We seek the share of S replaced by Se for which the lattice parameter b of Bi2S3 (R-3m) equals 4.0832 Å within 0.0090 Å. The calculations are done with PBE+D3(BJ) using VASP 6.6.1. The set of possible settings was limited to 0, 33.3, 66.7, 83.3 and 100 %.

The starting point is 83.3 %. It gives 4.1239 Å.

This is too high. One run does not show which direction to go, so a second run is made at 33.3 %. It gives 4.0569 Å.

The last two runs suggest, on a straight line, a setting of about 53 %. The closest available choice is 66.7 %, which gives 4.1031 Å.

Between 33.3 % and 66.7 % there is no further setting to try. The target of 4.0832 Å falls between their results, yet neither is close enough. Of the two, 66.7 % comes closest with 4.1031 Å. A straight line through both results crosses the target at roughly 52 %.